For SiC (zinc blende), the strain along [110] under uniaxial stress is to be found at which the band gap comes to 1.668 eV, with a tolerance of 0.010 eV. The runs are done with rSCAN in VASP 6.6.1. Runs may be carried out at 0, +0.8, +1.6 and +2.4 %, and at no other settings.

A starting run at +1.6 % yields 1.591 eV. The value is too low. Since the direction is not yet known, +0.8 % is tried next, and 1.669 eV is obtained. Since the tolerance is satisfied, the search stops at this point, after two runs.